Goal: find the biaxial strain in the (100) plane at which LiNiP2O7 (C2) has a volume per atom of 9.784 Å³ (±0.020 Å³). All runs used PBEsol in the unnamed code. Runs are only available at -1.6, -0.8, 0, +0.8 and +1.6 %.

A first run at 0 % gives 9.946 Å³.
Since stretching a crystal usually gives it more volume and the value so far is too high, -1.6 % is the next setting to try. It gives 9.773 Å³.
That meets the target of 9.784 Å³ within the tolerance, so no further runs are needed.
An interpolation between the runs puts exactly 9.784 Å³ at about -1.498 %.